### Finding the pressure at which YSc2N3 (P-3m1) reaches a target mean nearest-neighbour distance

For YSc2N3 (P-3m1), which pressure brings the mean nearest-neighbour distance to 2.2616 Å, within 0.0020 Å? We calculate it with PET-OMAD-S, using UPET. Only 0, 3, 6 and 12 GPa are possible settings for a run here.

The first run, at 12 GPa, gives 2.2405 Å. We are too low at the moment. We know that pressure usually brings the atoms closer together. That points to 6 GPa, which gives 2.2616 Å. That lands within the tolerance around the target 2.2616 Å, and we stop.